Sought among 10 crystals of three elements: a minimum direct gap of 0.81 eV, within 0.20 eV. Candidates are calculated one at a time with GLLB-SC in GPAW. The structures used had been relaxed with LDA.

The candidates with their known mean atomic mass:

| candidate | structure | mean atomic mass (u) |
|---|---|---|
| SiGeO4 | C2 | 27.45 |
| MgZnSe2 | R3m | 61.91 |
| CdHg5Te6 | C2 | 156.75 |
| GaAlAs2 | Cm | 61.64 |
| GaAlP2 | P3m1 | 39.66 |
| Si2SnO6 | C2 | 30.10 |
| Zn6TeSe5 | R3 | 76.23 |
| BaTiO3 | cubic perovskite | 46.64 |
| GaBP2 | R3m | 35.62 |
| MgZnO2 | P4/mmm | 30.42 |

The search is guided by earlier results for crystals of three elements: where the mean atomic mass is higher, the minimum direct gap is mostly smaller.

Starting with BaTiO3: minimum direct gap 3.86 eV. Above the target, so a higher mean atomic mass is tried next. Zn6TeSe5, at 76.23 u, gives 2.31 eV. The result is too high, which points to a higher mean atomic mass. The next candidate is therefore CdHg5Te6, with a mean atomic mass of 156.75 u, and it gives 0.84 eV. This crystal is the one looked for, and the search ends here.